Search for a target ionisation energy among films with (010) faces

The aim was to find which of 12 films with (010) faces has an ionisation energy of 4.016 eV, within 0.060 eV. Candidates were calculated one after another using PBEsol in Quantum ESPRESSO. Earlier calculations provide the band gap for every candidate. These values are given in the following table.

| candidate | crystal structure | film | band gap (eV) |
|---|---|---|---|
| GaIn2As2P(010) | Cm | 4.2 Å | 1.6 |
| Al2GaInSb2P2(010) | Cm | 10.4 Å | 0.7 |
| AlGaIn3P5(010) | Imm2 | 4.0 Å | 1.6 |
| Zn2NCl(010) | Pna2_1 | 7.3 Å | 2.2 |
| MgZn2Se3(010) | Imm2 | 12.2 Å | 2.0 |
| Ga4InP5(010) | Cm | 5.8 Å | 0.4 |
| GaCuSeS(010) | Cc | 11.5 Å | 1.1 |
| B4PN3(010) | Cm | 6.5 Å | 0.8 |
| ZnBeTeS(010) | Cm | 5.8 Å | 1.6 |
| Rb2CaHfSe4(010) | C2/m | 10.1 Å | 0.3 |
| GaIn2AsP2(010) | Imm2 | 18.4 Å | 0.8 |
| Ta3N5(010) | Cmcm | 10.2 Å | 1.3 |

For films with (010) faces, earlier results indicate that the ionisation energy is mostly higher where the band gap is larger. The choice of candidates follows this trend.

AlGaIn3P5(010) was calculated first and gave an ionisation energy of 5.402 eV.

To lower the result, the next candidate needed a smaller band gap. Rb2CaHfSe4(010), with 0.3 eV, gave 4.000 eV.

It is therefore the crystal that was looked for. The search required two runs.